The question is which of 8 films that contain lanthanum has an electron affinity of 2.49 eV, within 0.02 eV. I calculated the electron affinity with PBEsol in CP2K, one candidate at a time.

For each candidate, the mean nearest-neighbour distance is already available from earlier calculations:

| candidate | crystal structure | film | mean nearest-neighbour distance (Å) |
|---|---|---|---|
| LaYS3(11-20) | P3m1 | 6.7 Å | 2.651 |
| La2Zn2SbPO2(100) | – | 8 Å, P at the surface | 2.376 |
| LaNbO4(001) | I4_1/a | 5.9 Å | 1.947 |
| LaTaO4(010) | P2/c | 5.7 Å | 1.957 |
| LaZnSbO(100) | – | 8 Å, Sb at the surface | 2.462 |
| La2Zn2BiSbO2(100) | – | 8 Å, Bi at the surface | 2.476 |
| LaVO4(110) | I4_1/amd | 7.9 Å | 1.835 |
| La2Zn2SbAsO2(100) | – | 8 Å, As at the surface | 2.408 |

What helps here is that, in earlier results for films that contain lanthanum, a larger mean nearest-neighbour distance has mostly come with a smaller electron affinity. So the mean nearest-neighbour distance can guide which one to check.

1. First up: La2Zn2SbAsO2(100), with an electron affinity of 2.02 eV.
2. Since the result is below the target, I picked a crystal with a smaller mean nearest-neighbour distance, LaTaO4(010) with 1.957 Å, and got 2.48 eV.

This one meets the target of 2.49 eV, so the search ends here after two runs.